At which biaxial strain in the (001) plane does the density of WMoN2 (Pnnm) reach 12.76 g/cm³, to within 0.02 g/cm³? Calculations with PET-OMat-S in UPET 0.3.1 can answer that. Here the choice is restricted: a run can be set up at -1.6, -0.8, 0, +0.8 and +1.6 %, but nowhere else.

A first calculation is made at +0.8 %. It returns 12.51 g/cm³. The result so far is too low, and physics points the way: stretching a crystal usually lowers its density. Moving accordingly to 0 % gives 12.64 g/cm³.

Going by a straight line through the last two runs, the target should be near −0.74 %. The nearest setting, −0.8 %, produces 12.76 g/cm³. This lands close enough to the target of 12.76 g/cm³, and the search stops there.